I looked for the biaxial strain in the (001) plane at which the density of NiPd3Pt4Si8 (Pm) comes to 9.602 g/cm³, within 0.020 g/cm³, using r2SCAN in VASP 6.6.1. Runs are possible only at 0, +1, +2 and +3 %.

The first run, at +1 %, gives 9.715 g/cm³. The value so far is too high. Since stretching a crystal usually lowers its density, the next run was +3 %, which gave 9.504 g/cm³.

The last two runs give a linear estimate of about +2.1 %. The next run is at +2 %, the nearest setting, and gives 9.604 g/cm³. That is close enough to 9.602 g/cm³, so no further runs are needed.